Biaxial strain in the (010) plane as a control on the strain normal to the plane of Ag5PS4Cl2 (Amm2)

For Ag5PS4Cl2 (Amm2), the question is which biaxial strain in the (010) plane yields a strain normal to the plane of 1.390 % within 0.100 %. Calculations with PBE, carried out in ABINIT 10.8.3, provide the answer. No settings other than -1.6, -0.8, +0.8 and +1.6 % were considered in the runs.

Starting at +1.6 %, the result is -1.403 %. The current value is too low, and the physics offers a clear guide here: a crystal that is stretched in a plane usually gets thinner across it. Following this, the search turns to -0.8 %, where the value is 0.703 %. A straight line through the last two runs reaches the target at about -1.58 %. The nearest available setting is -1.6 %, which gives 1.440 %. This meets the target of 1.390 % within the tolerance, which concludes the search after three runs.